The aim is to find the number of layers at which SnSe2 (CdI2 type) has an ionisation energy of 5.929 eV, within 0.005 eV. Each run is a PBE+D3(BJ) calculation in Quantum ESPRESSO. The search is limited to the settings 1, 2, 3 and 4 layers, since runs are possible there and nowhere else.

At 4 layers, the first value is 5.842 eV. An end setting was tried first, and the value it gave lies below the target. The remaining candidates are therefore all on one side. 2 layers is next and yields 5.930 eV. This is within the tolerance, and the search ends after two runs.